Task: find which of 10 crystals of space group P-3m1 that contain oxygen has a volume per atom of 20.404 Å³, within 0.300 Å³. The volume per atom is calculated for one candidate at a time with PET-OMat-S+D3(BJ) in UPET. The mean atomic mass is already known for all candidates and is listed as follows.

\begin{tabular}{lr}
\hline
candidate & mean atomic mass (u) \\
\hline
LuScAl2O6 & 36.99 \\
Mg2SiO4 & 20.10 \\
K3NaCr2O8 & 26.59 \\
LaYO3 & 55.16 \\
La2SeO2 & 77.76 \\
K2BaMgP2O8 & 30.70 \\
CsK2ScV2O8 & 34.71 \\
K3Cr2CuO8 & 29.49 \\
La2SO2 & 68.38 \\
La2O3 & 65.16 \\
\hline
\end{tabular}

For crystals of space group P-3m1 that contain oxygen, earlier results link a higher mean atomic mass to a mostly larger volume per atom. The next candidate is chosen on that basis.

First candidate: La2O3. Calculated volume per atom: 16.197 Å³.

The value falls short of the target. Next is La2SeO2, which has a higher mean atomic mass (77.76 u). Result: 20.369 Å³.

That matches the target of 20.404 Å³, so this crystal is the one sought. The search is complete after two runs.